Among 8 selenium vacancies in crystals that contain sulfur, the aim is to find one whose defect formation energy equals 3.193 eV to within 0.050 eV. Candidates are calculated one after another with r2SCAN+rVV10 in the unnamed code. The table below lists the maximum shift of a host atom of every candidate, taken from earlier calculations.

```
candidate,crystal structure,defect,max. shift of a host atom (Å)
TaWSe2S2,P3m1,"Se vacancy (next to 3 Ta), cell of 23 atoms",0.4
W4Se7S,Pm,"Se vacancy (site 3 of 7), cell of 23 atoms",0.1
PtSn2Se3S3,Cm,"Se vacancy (site 1 of 3), cell of 35 atoms",0.4
Ge7SnSe7S,Pm,"Se vacancy (site 4 of 7), cell of 31 atoms",0.9
Ge4TeSe2S,Pm,"Se vacancy (site 2 of 2), cell of 31 atoms",0.5
Cd2SeS,P-4m2,"Se vacancy, cell of 31 atoms",0.5
WMoSe2S2,P3m1,"Se vacancy (site 1 of 4), cell of 35 atoms",0.1
In4TeSeS2,P3m1,"Se vacancy, cell of 31 atoms",0.2
```

For selenium vacancies in crystals that contain sulfur, earlier results indicate that the maximum shift of a host atom and the defect formation energy mostly move in opposite directions: a larger maximum shift of a host atom tends to accompany a smaller value of defect formation energy. The choice of candidates follows this.

1. For the Se vacancy in Ge7SnSe7S, the first candidate, the calculation gives 1.646 eV.
2. To raise the value, the next candidate is the Se vacancy in In4TeSeS2, with a smaller maximum shift of a host atom of 0.2 Å. Its result is 2.703 eV.
3. Too low a value calls for a smaller maximum shift of a host atom, so the Se vacancy in W4Se7S (0.1 Å) follows. It gives 3.227 eV.

The crystal therefore meets the requirement, and no further candidate is examined.